This entry searches 9 crystals that contain iridium for a mean nearest-neighbour distance of 2.72 Å within 0.02 Å, calculating one candidate at a time by optB88-vdW in SIESTA.

For every candidate I already have the mean atomic mass, as the following table shows.

| candidate | structure | mean atomic mass (u) |
|---|---|---|
| VIr3 | Cu3Au type | 156.90 |
| AlCu2Ir | R3m | 86.57 |
| IrMoO5 | Pmma | 52.60 |
| IrO2 | Pa-3 | 74.74 |
| AlNiRhIr | R3m | 95.20 |
| CaIrO3 | Cmcm | 56.06 |
| YIr2ReSi2 | Cmmm | 119.29 |
| IrO2 | rutile | 74.74 |
| CoIrSi4 | P4/mmm | 60.58 |

For crystals that contain iridium, earlier results show that a larger mean nearest-neighbour distance mostly comes with a higher mean atomic mass. This guides my choice among the candidates.

1. The first candidate is IrMoO5, and its mean nearest-neighbour distance comes out as 1.92 Å.
2. Since the result lies below the target, I choose a candidate with a higher mean atomic mass. It is VIr3 (156.90 u), and the result is 2.71 Å.

The search is complete after two runs, since this is the crystal sought.